# Finding a crystal with a chosen effective electron mass among crystals that contain lanthanum

The question in this section is which of 11 crystals that contain lanthanum has an effective electron mass of 0.18 mₑ, to within 0.03 mₑ. The effective electron mass was calculated one candidate at a time with PBE in CP2K 2026.2. Values of the minimum direct gap from earlier calculations are available for all the candidates and are listed in the table.

```
candidate   structure  minimum direct gap (eV)
KLaSn2O6         Amm2                      1.2
LaNbPb2O6        C2/m                      2.0
LaLuGa2O6      P4/mmm                      3.2
RbLaZrHfO6         Cm                      3.6
La2Al3BiO9       Cmmm                      3.2
LaY2AlO6         P3m1                      3.1
La2ScAlO6       P-6m2                      3.3
CaLaTiAlO6      F-43m                      2.8
LaYNb2O8           C2                      3.7
La2YScO6           Pm                      3.6
LaLuSc2O6         R32                      3.8
```

In earlier results for crystals that contain lanthanum, the minimum direct gap and the effective electron mass mostly rise together, with a larger minimum direct gap going with a larger effective electron mass, and this guided the choice.

First, RbLaZrHfO6 was calculated, and the result is 0.67 mₑ.

Since the result is too high, I moved to CaLaTiAlO6, whose minimum direct gap is smaller at 2.8 eV, and this gives 1.04 mₑ.

This is further from the target than before, despite the minimum direct gap of CaLaTiAlO6, so the minimum direct gap alone cannot guide the search. I carried on nonetheless. Since the result is too high, I moved to KLaSn2O6, whose minimum direct gap is smaller at 1.2 eV, and this gives 0.16 mₑ.

The result is within the tolerance of the target, which means this is the crystal being looked for. The search took three runs.